## Search over biaxial strain in the (001) plane for a wanted density of AlInAs2 (P-4m2)

For AlInAs2 (P-4m2), the biaxial strain in the (001) plane was sought at which the density equals 5.00 g/cm³, within 0.01 g/cm³. The answer was obtained from LDA calculations in CP2K. The answer has to be looked for among -2.4, -1.2, 0, +1.2 and +2.4 %, since runs are possible at these settings only.

First, a run at 0 % was made, giving 4.88 g/cm³.

The run so far gave a value that is too low, and stretching a crystal usually lowers its density. This points towards -1.2 %, which was run next and gave 4.94 g/cm³.

The last two runs, joined by a straight line, reach the target at about -2.4 %. The run at -2.4 %, the nearest available setting, gave 5.00 g/cm³.

This agrees with the target of 5.00 g/cm³ within the tolerance. In total, three runs were made.